Minimum direct gap of Ta3VO10 (Pm) as a function of strain along [010] under uniaxial stress

Aim: to find the strain along [010] under uniaxial stress at which the minimum direct gap of Ta3VO10 (Pm) reaches 1.68 eV, within 0.01 eV. Method: PBE calculations in GPAW. The protocol allows calculations at -3, -2, -1 and 0 % and at no intermediate or further settings.

Run 1, at −1 %, gives 1.58 eV. The value falls short of the target, and one run does not show which way to go, so −3 % is tried next. It gives 1.68 eV. This is within the tolerance, and the search ends.